Finding the strain along [010] under uniaxial stress at which PtSi (Pnma) reaches a target density

At which strain along [010] under uniaxial stress does the density of PtSi (Pnma) reach 12.08 g/cm³, within 0.01 g/cm³? We answer this with PBE calculations in CP2K. The choice is limited to -1, 0, +1 and +2 %. A run at a setting in between is not possible.

The first run, at +1 %, gives 12.00 g/cm³.

From physics we know that stretching a crystal usually lowers its density. The current value is too low, so we move to 0 %. The result is 12.04 g/cm³.

A straight line through the last two runs reaches the target at about -1.0 %. The nearest available setting is -1 %. It gives 12.08 g/cm³.

This meets the target. The search is over after three runs.

The next table gives every run from this text, from first to last.

```
strain (%)  density (g/cm³)
1                     12.00
0                     12.04
-1                    12.08
```